At which biaxial strain in the (100) plane does the density of Al8NiCuMo2 (P4/mmm) come to 4.426 g/cm³, within 0.008 g/cm³? This is determined with PBEsol in the unnamed plane-wave code. No settings other than -3.6, -2.4, -1.2 and 0 % were considered in the runs.

Starting at 0 %, a value of 4.280 g/cm³ is obtained. So far the value is too low. -2.4 % is tried next, since stretching a crystal usually lowers its density. It gives 4.383 g/cm³. The target is estimated at about -3.4 % by a straight line through the last two points. A run at -3.6 %, the nearest available setting, gives 4.431 g/cm³. The target of 4.426 g/cm³ is met within the tolerance, and the search is stopped.